**Which of the crystals of four elements has the required density?**

We are given 12 crystals of four elements and wish to find one whose density lies within 0.20 g/cm³ of 4.12 g/cm³. The density is computed for a single candidate at a time, with PET-OMat-S in UPET 0.3.1.

The known mean atomic masses of the candidates are these.

| candidate | mean atomic mass (u) |
|---|---|
| Al4Sb2AsP (P1) | 57 |
| TaNbVSi6 (P2) | 55 |
| NaLaHf2O6 (I-42m) | 61 |
| TaAl5Si2C4 (P-3m1) | 35 |
| Al5GaAsP5 (Pmm2) | 36 |
| Zr2TiMoN4 (P3m1) | 48 |
| AlGa2AsP2 (Imm2) | 51 |
| Ti3TaSi2Ge2 (Pmmm) | 66 |
| Ta3Cr3W2N4 (P4mm) | 94 |
| BaCaNb2O6 (P4/mmm) | 46 |
| TiVCo2Si2 (Pmc2_1) | 45 |
| LiH2IO (Cmcm) | 30 |

In earlier results for crystals of four elements, those with a higher mean atomic mass have mostly had a higher density, so we choose candidates with this in mind. We begin with NaLaHf2O6, and its density is found to be 7.58 g/cm³. To bring the value down, we move to Al5GaAsP5, whose mean atomic mass of 36 u is lower. Its result is 2.82 g/cm³. The straight line through the last pair of results reaches the target at a mean atomic mass of about 43 u. We therefore take TiVCo2Si2, whose mean atomic mass is 45 u, and find 6.03 g/cm³. After three runs, the position is as follows. The search rule and the values already obtained place the wanted mean atomic mass between 36 u and 45 u, yet no remaining candidate lies within those limits. The nearest we came was Al5GaAsP5, with 2.82 g/cm³.